At which biaxial strain in its plane does the band gap of Sn2Pb2I7Br (single layer) reach 2.01 eV, within 0.01 eV? We answer this with PBE calculations in VASP 6.6.1. Runs can be performed at 0, +1, +2 and +4 %, but not at any intermediate setting.

At 0 %, the first result is 2.12 eV.

A value that is too high at an end setting leaves only one direction open. Moving that way, we try +2 % next and find 2.02 eV.

This lies within the tolerance, which completes the search.